**BaF2 (fluorite): reaching a target minimum direct gap by varying the pressure**

We want to find the pressure at which the minimum direct gap of BaF2 (fluorite) reaches 7.47 eV, within 0.03 eV. To answer this, we run PBE calculations in PySCF 2.15.1. We take the crystal structures as relaxed earlier with PBEsol. Calculations can be run only at the settings 0, 2, 4, 6 and 8 GPa.

We begin at 0 GPa, which gives 7.03 eV.
Since the first run sat at an extreme setting and gave too low a value, only one direction is left to search. The next run used 4 GPa. It gave 7.33 eV.
Fitting a straight line to the last two points, we expect the target at roughly 5.9 GPa. The closest available choice, 6 GPa, yields 7.46 eV.
The result is within the tolerance of the target value, so no further runs are needed. In total the search took three runs.